Here we want to know what share of Si replaced by In brings the lattice parameter a of Si5Ge3 (P-43m) to 5.6317 Å, within a tolerance of 0.0100 Å. Each step is a calculation with PBEsol using GPAW 26.7.0. For this question, the allowed settings are 0, 5, 10 and 20 %. A run at any other setting is not possible.

At 5 %, the first run comes out at 5.5589 Å. This value is below the target, and one point alone does not show the direction to move. A second run at 0 % gives 5.5265 Å. Next, we draw a straight line through the last two points. It meets the target near 16.2 %, so we run at 20 %, the closest setting, and get 5.6680 Å. Now the target is bracketed by the runs at 5 % and 20 %. We choose 10 %, which lies in between, and get 5.5969 Å. No setting gives a result within the tolerance. The two neighbours 10 % and 20 % have results on either side of the target of 5.6317 Å, and 10 % is the closer of them with 5.5969 Å. A straight line between the two results would meet the target at about 14.9 %.